It was to be found at which strain along [001] under uniaxial stress the volume per atom of Si2N2O (Cmc2_1) comes to 11.78 Å³, within 0.01 Å³. For this, calculations were run with PET-OMat-S+D3(BJ) in UPET. The settings at which runs are possible are limited to -1, 0, +1 and +2 %.

A first run was made at 0 % and gave 11.88 Å³. So far the value is too high. The next setting, -1 %, was picked on the side indicated by the fact that stretching a crystal usually gives it more volume, and it gave 11.78 Å³. The target of 11.78 Å³ is met within the tolerance, so no further runs were needed.